Search over pressure for a target lattice parameter c of Co (hcp)

At which pressure does the lattice parameter c of Co (hcp) reach 3.9475 Å, within 0.0020 Å? Calculations with PBEsol in VASP 6.6.1 are used to find it. Only the settings 0, 2.5, 5, 7.5 and 10 GPa are available for runs.

A first calculation at 0 GPa yields 3.9613 Å. The search moves to 5 GPa, because the value is too high and pressure usually shortens the lattice parameters. At 5 GPa the result is 3.9356 Å. From the last two runs, a linear estimate gives roughly 2.7 GPa. The closest setting that can be used is 2.5 GPa. It yields 3.9483 Å. This is within the tolerance, and the search ends after three runs.